Crystals of the CsCl type with a prescribed lattice parameter a

This entry seeks, among 11 crystals of the CsCl type, one with a lattice parameter a of 3.871 Å, within 0.040 Å. The lattice parameter a is calculated for one candidate at a time with MS2 in GPAW.

The mean atomic mass of each candidate is already known:

\begin{tabular}{lr}
\hline
candidate & mean atomic mass (u) \\
\hline
ScCu & 54 \\
CdPd & 109 \\
YP & 60 \\
CaHg & 120 \\
LuAu & 186 \\
AlNi & 43 \\
CuPd & 85 \\
LaHg & 170 \\
LiPb & 107 \\
LaAg & 123 \\
YBi & 149 \\
\hline
\end{tabular}

Among crystals of the CsCl type, a higher mean atomic mass has mostly gone with a larger lattice parameter a in earlier results, and the search uses this to choose. The search opens with LiPb, whose lattice parameter a comes out as 3.503 Å. With the result too low, LaHg is chosen for its higher mean atomic mass of 170 u. It returns 3.870 Å. Here the crystal that was looked for is found, and no further candidates are needed.